**The strain along [010] under uniaxial stress needed for a given minimum direct gap of MgZnSiO4 (Imma)**

At which strain along [010] under uniaxial stress does the minimum direct gap of MgZnSiO4 (Imma) reach 3.180 eV, within 0.020 eV? Calculations with PBEsol in VASP answer the question. Calculations are available only at -2.4, -1.2, 0, +1.2 and +2.4 %.

Starting at 0 %, the result is 3.086 eV.

The value is too low, and a single run does not tell which direction to take, so a second run follows at +2.4 %, giving 2.923 eV.

On a straight line through the last two runs, the target falls at roughly -1.4 %. The next run is therefore at -1.2 %, which gives 3.173 eV.

The target is reached within the tolerance, and the search finishes here.